Which of 11 crystals that contain silicon has a volume per atom of 12.6 Å³, within 0.6 Å³? We calculate the volume per atom with AM05 in SIESTA 5.4.2, one candidate after another. For all candidates, the mean atomic mass is known in advance, as the following table shows.

```
candidate           mean atomic mass (u)
WSi2 (P6_222)                         80
SiGe2Pb (Pmm2)                        95
Si2TeS3 (C2)                          47
CoSi (CsCl type)                      44
SiC (wurtzite)                        20
ZrCuSi2 (P4/nmm)                      53
Nb3WSi2 (C2)                          86
RuSi (P2_13)                          65
VSi2 (Fddd)                           36
Ni3Si (Cu3Au type)                    51
Si3C (P-4m2)                          24
```

Among crystals that contain silicon, a higher mean atomic mass mostly goes with a larger volume per atom, according to earlier results. The search uses this to pick the next candidate. We begin with CoSi, which gives 10.4 Å³. We continue with Ni3Si, whose mean atomic mass is higher at 51 u, because the last result is too low. This yields 10.4 Å³. To bring the result up, we take a crystal with a higher mean atomic mass, namely RuSi at 65 u. Its result is 12.9 Å³. This crystal meets the target of 12.6 Å³, and the search stops.